The task is to find the strain along [0001] under uniaxial stress that brings the transverse strain of Hf3NbFe8 (P3m1) to -0.41 %. A deviation of up to 0.04 % is accepted. We use PBE in VASP. The calculations can be done at -1.6, -0.8, +0.8 and +1.6 % only.

A first run at -1.6 % gives 0.45 %. The value so far is too high. It is known that a crystal that is stretched in one direction usually shrinks across it. The next run therefore used +0.8 % and gave -0.21 %. A linear estimate from the last two runs points to about +1.53 %. We run the closest setting, +1.6 %, and get -0.41 %. This meets the target of -0.41 % within the tolerance. The search ends after three runs.